Target: a mean nearest-neighbour distance of 2.824 Å for Bi2Sb2Te3Se3 (Cm), within 0.006 Å. Setting varied: share of Te replaced by S. Method: PBE+D3(BJ) in VASP 6.6.1. The data set covers 0, 33.3, 66.7 and 100 % and no other settings.

At 33.3 %, the first run gives 2.882 Å. This is above the target, and the direction is not yet known. The next run is at 66.7 % and gives 2.823 Å. This is within the tolerance. The search ends here. Interpolating between the runs gives about 66.1 % for exactly 2.824 Å.